## Search over biaxial strain in the (11-20) plane for a given minimum direct gap of BP (wurtzite)

At which biaxial strain in the (11-20) plane does the minimum direct gap of BP (wurtzite) come to 2.62 eV, within 0.01 eV? Calculations with PBEsol in FLEUR are used to answer this. The crystal structures were relaxed with HSE06 before these calculations. No runs can be made at settings other than 0, +0.75, +1.5 and +2.25 %.

The initial run is at 0 %. It gives 2.70 eV.

The first run used the setting at one end of the range. Its value was too high. Only settings on one side are left, so +1.5 % is next. It gives 2.52 eV.

From a straight line through the two latest points, the target lies at about +0.67 %. At +0.75 %, the nearest setting, the result is 2.62 eV.

With this result the target of 2.62 eV is met within the tolerance, after three runs in total.